## Finding the biaxial strain in the (001) plane at which GeSn (zinc blende) has a given in-plane stress

Find the biaxial strain in the (001) plane for which the in-plane stress of GeSn (zinc blende) equals −2.636 GPa, within 0.300 GPa. The calculations use r2SCAN and run in GPAW. The allowed settings are -3, -1.5, +1.5 and +3 %. We cannot run a calculation at any other setting.

At +1.5 %, the first calculation gives 1.360 GPa. The value so far is too high. We know that more stretching needs more tensile stress. So the next setting is −1.5 %, on the side this points to. It gives −1.531 GPa. By a linear estimate, the target is reached at about −2.6 %. We take −3 %, the nearest setting. The run gives −3.251 GPa. No setting meets the tolerance. The target −2.636 GPa falls between the results for −3 % and −1.5 %, which are neighbouring settings. The closer of the two is −3 %. It gives −3.251 GPa. A linear estimate puts the target at about −2.5 %.